## Films that contain silicon: selection of a candidate by electron affinity

Which of 12 films that contain silicon has an electron affinity of 3.093 eV, to within 0.100 eV? To answer this, candidates are calculated one after another with PBE in GPAW.

Values of the band gap from earlier calculations are listed below for all candidates.

```
candidate	crystal structure	film	band gap (eV)
SiSn(110)	zinc blende	6.4 Å, H-capped	1.39
Si2PbC3(100)	Imm2	6.5 Å	0.31
SiC(110)	zinc blende	4.6 Å, H-capped	2.71
ZnSiN2(100)	Pna2_1	5.3 Å	2.16
MgSiN2(110)	I-42d	4.9 Å	1.97
Si2CN4(100)	Aea2	5.5 Å	3.57
SiCO4(110)	C222_1	13.5 Å	3.16
Si3F(111)	–	10 Å, H-capped, F at the surface	0.92
Li4SiGeS6(010)	Cm	5.9 Å	2.40
MgSiO3(11-20)	R3c	9.8 Å	3.37
SiGe3Sn2(010)	Cm	6.4 Å, H-capped	1.18
Al4SiO8(001)	C2/m	7.4 Å	2.38
```

In earlier results for films that contain silicon, the crystals with a larger band gap mostly have a smaller electron affinity. The search makes use of this.

Starting with SiSn(110), one obtains an electron affinity of 3.358 eV. The value is above the target. A larger band gap is therefore sought, and ZnSiN2(100) (2.16 eV) is calculated next, giving 3.308 eV. Since the result is too high, the search moves to a larger band gap. The candidate Al4SiO8(001), whose band gap is 2.38 eV, gives 4.139 eV. With Al4SiO8(001), the result moves in the opposite direction to that suggested by the rule of thumb. The band gap is clearly not all that counts, and the search continues with the remaining candidates. As the result exceeds the target, the next candidate should have a larger band gap. MgSiO3(11-20), at 3.37 eV, is chosen and yields 3.125 eV. Accordingly, this is the crystal sought, and the search is concluded.